Si3Ge3N8 (P-6): pressure required for a given minimum direct gap

Calculations with PBE in VASP were used to find at which pressure the minimum direct gap of Si3Ge3N8 (P-6) came to 3.3 eV, within 0.1 eV. At no setting other than 0, 5, 10, 15 and 20 GPa was a run possible.

The run at 0 GPa came first and gave 3.0 eV. At the outermost setting, the first run had returned a value below the target. The search continued on the one remaining side with 10 GPa, which gave 3.5 eV. The straight line through the two most recent results crossed the target near 6.0 GPa. At 5 GPa, the nearest available setting, the result was 3.3 eV. The target of 3.3 eV was thereby met within the tolerance, and the search ended after three runs.